Share of Ca replaced by Cd required for a given lattice parameter b of CaCO3 (Pnma)

The share of Ca replaced by Cd is sought at which CaCO3 (Pnma) has a lattice parameter b of 8.48 Å, with a tolerance of 0.01 Å. Calculations with MACE-MPA-0 in MACE decide the question. Calculations are available only at the following settings: 0, 25, 50, 75 and 100 %.

A first calculation at 100 % returns 8.22 Å. An extreme setting was used first and gave a value below the target. The search is thus confined to the settings on the opposite side, of which 75 % is taken next. It yields 8.30 Å. Assuming a straight line through the last two results, the target lies near 19 %. The run is made at the closest available setting, 25 %, and gives 8.44 Å. A straight line through the last two runs reaches the target at about 11 %. The nearest available setting is 0 %, which gives 8.51 Å. No available setting meets the tolerance. The target 8.48 Å lies between the results for 0 % and 25 %, which are neighbouring settings, but neither result is close enough. The closer of the two is 0 %, with 8.51 Å. Linear interpolation between the two results reaches the target at about 11 %.